## Looking through crystals of three elements for a given minimum direct gap

The question is which of 14 crystals of three elements reaches a minimum direct gap of 3.70 eV within 0.10 eV. Each candidate gets its own PW91 calculation in ABINIT 10.8.3. The geometries come from an earlier relaxation with PBEsol. The candidates and their mean atomic masses, which are already known:

```
candidate	mean atomic mass (u)
Li7BiO6 (R3)	25.25
GaAl3N4 (Cm)	25.84
TiSiO4 (F-43m)	23.32
Li7TaO6 (R3)	23.25
Y3GaO6 (R3)	43.24
KNbO3 (R3m)	36.00
CdPb3S4 (R-3m)	107.78
Li2AgCl3 (Immm)	38.02
NaNbO3 (R3m)	32.78
K5CuSe3 (P-62m)	55.11
LiNbO3 (C2/m)	29.57
Cd2PbSe3 (Imm2)	111.49
LiNbO3 (R-3c)	29.57
MgZnTe2 (P-4m2)	86.22
```

The choice is guided by earlier results for crystals of three elements, where a higher mean atomic mass has mostly come with a smaller minimum direct gap. For TiSiO4, the first candidate, I get 4.41 eV. The result is too high. Next is Li2AgCl3, whose mean atomic mass is higher at 38.02 u, and it gives 3.64 eV. That matches the target of 3.70 eV, so the search ends here after two runs.